Search over biaxial strain in the (001) plane for the volume per atom of BaZrAl4Ge4 (P2/m)

BaZrAl4Ge4 (P2/m): the biaxial strain in the (001) plane that gives a volume per atom of 22.062 Å³ within 0.010 Å³ is sought. Each run uses PBE in GPAW. Runs are possible only at -1.5, -1, -0.5 and 0 %.

Starting at 0 %: 22.154 Å³. Current result: too high. Because stretching a crystal usually gives it more volume, -1 % is the setting to try next. The run gives 21.983 Å³. The last two runs put the target at about -0.54 % on a straight line. The closest setting, -0.5 %, gives 22.067 Å³. Done: 22.067 Å³ at -0.5 %. Three runs in all.